The task is to find the pressure giving PbS (rock salt) a band gap of 0.21 eV, to within 0.03 eV. Runs are done with PBE in the unnamed plane-wave code. The available settings are limited to -2, -1, 0, 0.3, 0.7, 1.5, 3, 5 and 7.5 GPa.

The first result, at -2 GPa, is 0.62 eV. Result of the first run: too high, at the end of the range of settings. The search therefore continues on the one remaining side, with -1 GPa, which gives 0.56 eV.

By a straight line through the last two points, the target lies near 4.83 GPa. At 5 GPa, the closest available, the result is 0.20 eV. The result meets the target of 0.21 eV within tolerance, and the search is complete.

The runs described above are collected below in the order they were carried out.

```
pressure (GPa)  band gap (eV)
-2                       0.62
-1                       0.56
5                        0.20
```